Which of 9 crystals that contain tantalum has a density of 13.565 g/cm³ within 0.400 g/cm³? To answer this, the density was calculated candidate by candidate using PET-MAD-S 1.6 in UPET.

Known values of the mean atomic mass for the candidates are as follows.

```
candidate         mean atomic mass (u)
Ta3CN2 (Imm2)                    97.15
HfTaO4 (R-3m)                    70.57
TiTa2W3 (P2/m)                  160.21
TaMoCN (P-6m2)                   75.73
HfTaC2 (C2/m)                    95.87
TaVRe2 (P2/m)                   151.08
Ta3NbGe2Se2 (C2)                117.37
Ti3TaSi3Ge (Pm)                  60.18
LiTaS3 (R3c)                     56.81
```

Within crystals that contain tantalum, earlier results link a higher mean atomic mass to a higher density in most cases. The candidates were chosen on this basis.

For TaMoCN, the first candidate, the calculated density is 11.647 g/cm³.

The result is too low. The next candidate, HfTaC2, has a higher mean atomic mass (95.87 u) and gives 13.582 g/cm³.

With this result within the tolerance, the search is complete. It required two runs.